At which strain along [0001] under uniaxial stress does ScAlO3 (R32) reach a volume per atom of 10.162 Å³, within 0.009 Å³? We answer that by running rigid-ion Morse calculations in LAMMPS. The runs are limited to -2, -1, 0, +1 and +2 %, with nothing in between.

We start at -1 % and get 10.053 Å³. We know that stretching a crystal usually gives it more volume. With the current value too low, the sensible next step is +1 %, and that gives 10.146 Å³. We're getting closer, but we need to go further. At +2 % we get 10.193 Å³. At this point there's nothing left to try: +1 % and +2 % are neighbours, 10.162 Å³ lies between their results, and both are outside the tolerance. The nearer one is +1 %, giving 10.146 Å³. A linear estimate places the target at about +1.3 %.